A search through crystals of three elements for a specific mean nearest-neighbour distance

We have 11 crystals of three elements and want the one whose mean nearest-neighbour distance is 2.2098 Å, give or take 0.0300 Å. Each candidate is calculated separately with PET-OMat-S+D3(BJ) in UPET 0.3.1.

The mean atomic mass is already known for every candidate, as listed below.

```
candidate	structure	mean atomic mass (u)
Al5GaN6	P3m1	24.06
Cd4Te3S	Cm	108.06
GeSiC2	P-4m2	31.18
Zr3HfSe8	Pmm2	90.33
Bi4TeSe5	C2/m	135.84
Zr3HfO8	P-4m2	48.35
Be3B2O6	P4_2/mnm	13.15
NbInO4	P2/c	45.29
In2AsP	Pmn2_1	83.88
GaIn2Sb3	Cmc2_1	110.77
MgB2Br8	P-3m1	62.29
```

A rule of thumb from earlier work on crystals of three elements: where the mean atomic mass is higher, the mean nearest-neighbour distance is mostly larger. This guides the choice here.

Starting with Al5GaN6, the result is 1.8971 Å.

We are below the target, so I chose Zr3HfO8, which has a higher mean atomic mass (48.35 u). The calculation gives 2.0719 Å.

A straight line through the last two results puts the target at a mean atomic mass of about 67.51 u. Of the remaining candidates, MgB2Br8 comes nearest (62.29 u), and it gives 2.0782 Å.

To bring the value up, the next candidate needs a higher mean atomic mass. That is In2AsP, with 83.88 u, which gives 2.5745 Å.

So the search ends without a hit. Going by the results so far and the rule that guided the search, the crystal we want should have a mean atomic mass between 62.29 u and 83.88 u, but none of the candidates left untried falls in that window. The closest we got was MgB2Br8's, at 2.0782 Å, after four runs.